### Reaching a wanted volume per atom in Ni (fcc) by adjusting the biaxial strain in the (110) plane

Our aim is to find the biaxial strain in the (110) plane at which Ni (fcc) has a volume per atom of 10.52 Å³, within 0.01 Å³. To this end we carry out a series of OFR2 calculations in VASP. Here the choice is limited: a run can be performed at 0, +0.5, +1 and +1.5 %, and at no other setting.

At 0 %, the first calculation gives a value of 10.39 Å³.
We know that stretching a crystal usually gives it more volume. With the current value too low, this points us toward +0.5 %, and the run there gives 10.45 Å³.
By a linear estimate from the last two runs, the target should lie at about +1.08 %. The run at +1 %, the nearest setting available, gives 10.52 Å³.
That falls within the tolerance, so no further runs are needed, and the search is complete after three runs.